For Cs2LiInCl6 (P4/mmm) we ask which biaxial strain in the (001) plane gives an in-plane stress of −0.8 GPa within 0.1 GPa. The answer comes from a series of PBEsol calculations carried out in VASP. Our choice is restricted to -1.6, -0.8, +0.8 and +1.6 %, because these are the only settings at which a run can be done.

Our first calculation is at −1.6 %. It gives −1.0 GPa. At this point the value is too low. Recall that more stretching needs more tensile stress. Following this, we move to +0.8 %, which gives 0.5 GPa. We now know the target falls between the results at −1.6 % and +0.8 %. At −0.8 %, a setting between them, we get −0.5 GPa. Between −1.6 % and −0.8 % there is no further setting to try, and neither of them comes within the tolerance of the target, even though −0.8 GPa lies between their results. The closer one is −1.6 %, giving −1.0 GPa. Drawing a straight line between the two results, the target is reached at about −1.28 %.

Here are the runs from this section once more, in the order in which they were done.

```
strain (%)  in-plane stress (GPa)
−1.6                         −1.0
0.8                           0.5
−0.8                         −0.5
```